The question addressed here is which strain along [010] under uniaxial stress brings the band gap of WMo2Si6 (C222) to 0.509 eV, to within 0.005 eV, and it is answered by a series of HSE06 calculations with VASP. Before these calculations, the crystal structures had been relaxed with PBEsol. Only the settings -4.5, -3, -1.5 and 0 % are admissible in the runs, which means that the search proceeds over these values alone.

We begin at 0 %, where the calculation yields 0.414 eV. With the first run placed at the outermost setting and its result below the target, every remaining candidate lies on one side. The next step is -3 %, and it gives 0.467 eV. Drawing a straight line through the two most recent results, we estimate that the target is reached near -5.4 %. We therefore run at -4.5 %, the closest available setting, and obtain 0.508 eV. That is close enough to the target, so the search stops at this point, having taken three runs.